## A search through crystals that contain lead for a wanted longitudinal speed of sound

In this section I try to find which of 12 crystals that contain lead has a longitudinal speed of sound of 3.6 km/s to within 0.1 km/s, calculating the longitudinal speed of sound of one candidate after another with MACE-MPA-0 in MACE.

For each of the candidates, the mean nearest-neighbour distance had already been calculated previously, and the values are listed below.

| candidate | structure | mean nearest-neighbour distance (Å) |
|---|---|---|
| Rh3Pb2Te2 | R-3m | 2.73 |
| SrHf2PbS6 | Amm2 | 2.59 |
| Ge2SnPb | P-4m2 | 2.69 |
| PbAs2O6 | P-31m | 1.95 |
| K2Si2Pb2O7 | P-3 | 1.92 |
| NaPb | P4/mmm | 3.42 |
| PbSb2O6 | P-31m | 2.09 |
| SrPbO3 | cubic perovskite | 2.32 |
| Ti3Co3Si2Pb | P-62m | 2.39 |
| LuTaPb2O6 | R3 | 2.12 |
| HfRuPb2O6 | Fm-3m | 2.19 |
| SiGe2Pb | Pmm2 | 2.52 |

The choice of candidates was guided by earlier results for crystals that contain lead, which show that those with a larger mean nearest-neighbour distance mostly have a lower longitudinal speed of sound.

Starting with Ti3Co3Si2Pb, the longitudinal speed of sound comes out as 5.1 km/s.

Since the result is too high, I chose a crystal with a larger mean nearest-neighbour distance next, namely Rh3Pb2Te2 (2.73 Å), and it gives 3.2 km/s.

A straight line through the last two results puts the target at a mean nearest-neighbour distance of about 2.66 Å. Of the remaining candidates, Ge2SnPb comes closest with 2.69 Å, and it gives 2.9 km/s.

Against the rule of thumb, Ge2SnPb moved the result further from the target, which shows that the mean nearest-neighbour distance alone does not decide the outcome, and the search goes on. Because the last result is too low, SiGe2Pb was taken next, as its mean nearest-neighbour distance of 2.52 Å is smaller, and the calculation gives 3.6 km/s.

As this falls within the allowed deviation from 3.6 km/s, this crystal is the one that was sought, and the search stopped here.